## Adjustment of biaxial strain in the (001) plane to reach the required volume per atom of Co3Ir (Pmm2)

At which biaxial strain in the (001) plane does the volume per atom of Co3Ir (Pmm2) come to 12.22 Å³, within 0.02 Å³? Calculations with PBE in VASP 6.6.1 answer this. The set of permitted settings is 0, +1, +2 and +3 %. Runs outside this set are not possible.

The search starts at 0 %, which gives 11.92 Å³.

The current value is too low. Since stretching a crystal usually gives it more volume, the next run uses +2 %. It gives 12.22 Å³.

The target of 12.22 Å³ is met within tolerance, and the search stops here.